The strain along [110] under uniaxial stress at which GaAlN2 (P4/mmm) reaches a given minimum direct gap

Target: a minimum direct gap of 2.087 eV for GaAlN2 (P4/mmm), within 0.006 eV. Variable: strain along [110] under uniaxial stress. Method: PBE+D3 in CP2K. The calculations can be done at -0.5, 0, +0.5 and +1 % and at no other setting.

At +0.5 %, the first run gives 2.029 eV. Too low. A single run cannot tell which way to go. The next run is at 0 %: 2.088 eV. This lies within the tolerance. The search ends. By interpolation, the value would be exactly 2.087 eV at about +0.008 %.